To find out which biaxial strain in the (001) plane brought the band gap of SiO2 (P4_12_12) to 5.60 eV (within 0.01 eV), I did a series of calculations in the unnamed code with PBEsol. The calculations could only be run at -1.5, -0.75, 0, +0.75 and +1.5 %.

The first run, at +1.5 %, gave 5.52 eV. The result from the first run, made at an end setting, was too low. Because no setting existed past that end, the search could only continue in one direction, and 0 % gave 5.57 eV. A straight line through the last two runs reached the target at about −0.90 %. The nearest available setting was −0.75 %, which gave 5.60 eV. The result was within the tolerance, which ended the search after three runs.

For reference, these were all the runs, in the order they were done:

| strain (%) | band gap (eV) |
|---|---|
| 1.5 | 5.52 |
| 0 | 5.57 |
| −0.75 | 5.60 |